In this protocol the minimum direct gap of 12 crystals that contain molybdenum is calculated one crystal after the other with rVV10 in the unnamed code until one of them reaches 1.080 eV within 0.030 eV. Earlier calculations provide the formation energy for every candidate, and these values are collected in the table below.

```
candidate,formation energy (eV/atom)
WMo3Te8 (P-6m2),-0.1280
WMoTe4 (P-3m1),-0.0761
ZnMoO4 (C2/c),-1.9365
WMoSe4 (P-6m2),-0.5269
WMoS4 (P-6m2),-0.9350
Mo4Te7Se (P3m1),-0.2202
WMoSe4 (Pmma),-0.5287
WMoTe2S2 (Cm),-0.4878
WMo3Te6Se2 (Imm2),-0.2172
W2Mo2Te5Se2S (Cm),-0.2690
MoTe4Br (P-1),-0.2581
W3MoTeSe7 (Cm),-0.4281
```

For crystals that contain molybdenum, earlier results indicate that a higher formation energy mostly comes with a smaller minimum direct gap, so the next candidate is picked accordingly. The first candidate is WMoTe4, for which the minimum direct gap comes out as 0.819 eV. Because the last result is too low, we move to MoTe4Br, whose formation energy of -0.2581 eV/atom is lower. The calculation yields 0.710 eV. With MoTe4Br the value moved in the wrong direction, so the formation energy alone does not decide the result. Nevertheless, the search is continued. Since the result lies below the target, we turn to a crystal with a lower formation energy, namely WMoSe4 (Pmma) at -0.5287 eV/atom. It gives 1.099 eV. That agrees with the target of 1.080 eV closely enough, so this is the crystal in question, and the search stops.